To find the biaxial strain in the (001) plane that brings the volume per atom of KAlRu2O6 (Imm2) to 11.03 Å³ (within 0.01 Å³), I ran a series of MACE-MPA-0 calculations in MACE 0.3.16. Runs are only possible at -1, -0.5, 0, +0.5 and +1 %, so I'll stick to those.

At 0 % the first calculation gives 11.15 Å³. The current value is too high. I went to -1 % because stretching a crystal usually gives it more volume, and that run returned 11.04 Å³. Since this is within the tolerance, I ended the search here.